We set out to find which biaxial strain in the (010) plane gives Ca2TiPtO6 (C2/m) a density of 6.22 g/cm³, within 0.01 g/cm³, by calculating with PBEsol in VASP. Any answer has to come from a short list, since runs are available at -1, -0.5, 0, +0.5 and +1 % and nowhere in between.

The opening run is made at 0 % and returns 6.27 g/cm³. Because stretching a crystal usually lowers its density, a value that is too high points towards +0.5 %. Running that setting yields 6.22 g/cm³. The result is within the tolerance, so the search finishes after two runs.